For BN (wurtzite), the question is which pressure yields a density of 3.52 g/cm³ within 0.01 g/cm³. Calculations with PBE, carried out in the unnamed plane-wave code, provide the answer. No settings other than -1, 0, 0.9, 2.1, 4.5, 9, 15, 22.5 and 30 GPa were considered in the runs.

At 0.9 GPa, the initial run returns 3.46 g/cm³.

The current value is too low, and the physics offers a clear guide here: pressure raises the density. Following this, the search turns to 9 GPa, where the value is 3.53 g/cm³. With the result now inside the tolerance, the search ends. It required two runs in all.